Among 8 crystals that contain indium, one is sought whose volume per atom lies within 0.1 Å³ of 22.2 Å³. Each candidate is calculated in turn with GFN1-xTB in tblite.

For each candidate the mean atomic mass is known in advance. The table gives these values.

\begin{tabular}{lrr}
\hline
candidate & structure & mean atomic mass (u) \\
\hline
Ga3InAs4 & Amm2 & 77.96 \\
Al4GaIn2P7 & Imm2 & 44.58 \\
Al2InAsP2 & Imm2 & 50.94 \\
AlGa3In4P8 & P3m1 & 58.95 \\
Ga3InP4 & Pm-3m & 55.99 \\
AlIn2P3 & P3m1 & 58.26 \\
Al5InAs3P3 & Cm & 47.28 \\
Al2Ga3InAs5P & Cm & 65.29 \\
\hline
\end{tabular}

The choice is guided by earlier results for crystals that contain indium: in most of them, a higher mean atomic mass is accompanied by a larger volume per atom.

Candidate 1: AlGa3In4P8. Result: 24.0 Å³.

This is too high, so a crystal with a lower mean atomic mass is taken next: Al5InAs3P3, with 47.28 u. It gives 22.2 Å³.

The crystal sought has thus been found, and the search is complete.